The lattice parameter b of YSc2In2N5 (C2/m) was calculated with VASP 6.6.1 at the r2SCAN level for several values of the share of In replaced by Al, until a value of 15.9344 Å was reached within 0.0400 Å. No runs are possible at settings other than 0, 25, 50, 75 and 100 %.

A first run at 100 % gave 15.7360 Å. The first run was performed at an end of the range of settings and fell short of the target. The remaining candidates therefore lay on one side only, and the calculation was repeated with 50 %, giving 16.1382 Å. A linear estimate from the previous two runs suggests 75 %. Accordingly, 75 % was chosen as the nearest available setting, yielding 15.9540 Å. This is within the tolerance, and the search was therefore ended.

A complete list of the runs, given in the order of execution, is provided in the table below.

```
share replaced (%)    b (Å)
100                 15.7360
50                  16.1382
75                  15.9540
```